At which strain along [0001] under uniaxial stress does the transverse strain of ZrCdSeC (P3m1) come to -0.24 %, within 0.03 %? Calculations with PBE, run in GPAW, are used to find out. Calculations are available only at -2, -1, +1 and +2 %.

At -2 %, the first calculation gives 0.36 %.
At this stage the result is too high. It is known that a crystal that is stretched in one direction usually shrinks across it, so the search moved to +1 %, which gave -0.16 %.
The last step went the right way but not far enough, so the next run is at +2 %. It gives -0.24 %.
That is close enough to the target of -0.24 %, and the search stops after three runs.

The table below gives every run, in chronological order.

| strain (%) | transverse strain (%) |
|---|---|
| -2 | 0.36 |
| 1 | -0.16 |
| 2 | -0.24 |